For ZnTe (zinc blende), the share of Zn replaced by Hg that gives a maximum zone-centre vibration frequency of 173 cm⁻¹, within 2 cm⁻¹, is sought here with PBEsol in the unnamed plane-wave code. Calculations can be carried out only at the following settings: 0, 25, 50, 75 and 100 %.

The search starts at 0 %, which gives 181 cm⁻¹. With the first run at the end of the available range and its result too high, all remaining candidates lie on one side. 25 % is tried next and gives 178 cm⁻¹.

Next, a linear estimate through the last two runs gives about 67 %, so the run is made at 75 %, the nearest available. It gives 165 cm⁻¹. Using a straight line through the last two runs, the estimate is about 44 %. The nearest setting, 50 %, yields 172 cm⁻¹. The search is complete, since this value is within the tolerance.